**Strain along [1-100] under uniaxial stress as a control on the band gap of CsCu3S2 (P-3m1)**

We ask at which strain along [1-100] under uniaxial stress the band gap of CsCu3S2 (P-3m1) reaches 1.88 eV, within 0.01 eV, and answer this with r2SCAN+D3(BJ) calculations in GPAW. Before these calculations, the crystal structures had been relaxed with PBE. It should be kept in mind that the calculations were restricted to -4.5, -3, -1.5 and 0 %.

We begin at -3 %, where the calculation yields 1.80 eV.

Being below the target, this result calls for a second run to fix the direction. At -4.5 %, the value is 1.77 eV.

The last two runs, joined by a straight line, point to roughly +1.0 %. At 0 %, the closest setting available, the value is 1.88 eV.

The value falls within the tolerance, and the search stops here, having used three runs.

Taken together, the runs described above are shown in the table that follows, in the order they were completed.

```
strain (%)  band gap (eV)
-3                   1.80
-4.5                 1.77
0                    1.88
```